# Adjusting biaxial strain in the (001) plane to reach a target minimum direct gap for ZnCu2SiS4 (Pmn2_1)

Goal: a minimum direct gap of 1.49 eV for ZnCu2SiS4 (Pmn2_1), within 0.01 eV, by adjusting the biaxial strain in the (001) plane. All runs use PBEsol in GPAW 26.7.0. The available settings are -3.6, -2.4, -1.2 and 0 %. I cannot run the calculation at any other value.

The first run, at 0 %, gives 1.34 eV. Because the first run, at the end of the range, gave a value that was too low, I could only move in one direction. I chose -1.2 % and obtained 1.41 eV. A linear estimate from the last two runs puts the target near -2.6 %, so I run at -2.4 %, the closest setting available. It gives 1.47 eV. The direction was right, but the step fell short, so the next run is at -3.6 %. It yields 1.49 eV. That is within the tolerance, so the search stops here.

The following table gives the complete sequence of runs, in the order I ran them.

```
strain (%)  minimum direct gap (eV)
0                              1.34
-1.2                           1.41
-2.4                           1.47
-3.6                           1.49
```